# Finding the biaxial strain in the (001) plane that gives BaSrRu2O6 (Imm2) a chosen mean nearest-neighbour distance

For BaSrRu2O6 (Imm2), we look for the biaxial strain in the (001) plane at which the mean nearest-neighbour distance comes to 2.1324 Å, within 0.0010 Å. Each run is a calculation with PBE in VASP. Calculations are available only at the following settings: -2.4, -1.6, -0.8 and 0 %.

The search begins at −2.4 %, where the result is 2.1124 Å. The value so far is too low. Since stretching a crystal usually moves its atoms apart, the next setting should lie on the side this indicates, so we try −0.8 %. It gives 2.1255 Å.

A linear estimate from the last two runs puts the target at about +0.04 %. The nearest setting we can use is 0 %, and it gives 2.1320 Å. This lies close enough to the target, and we stop here.